### In search of the right share of P replaced by Sb: the density of Nb2Cd3P4 (P-43m)

For Nb2Cd3P4 (P-43m), I searched for the share of P replaced by Sb that sets its density to 6.54 g/cm³, within 0.03 g/cm³, using PBEsol in GPAW 26.7.0. The settings available to me were limited to 0, 25, 50, 75 and 100 %.

At 50 %, the result is 6.29 g/cm³.
The value is below the target. With only one point I cannot yet tell the direction, so my second run is at 0 %, giving 5.55 g/cm³.
Drawing a straight line through the last two results, I expect the target near 67 %. I ran the closest available setting, 75 %, and got 6.54 g/cm³.
This falls within the tolerance, and I stopped there.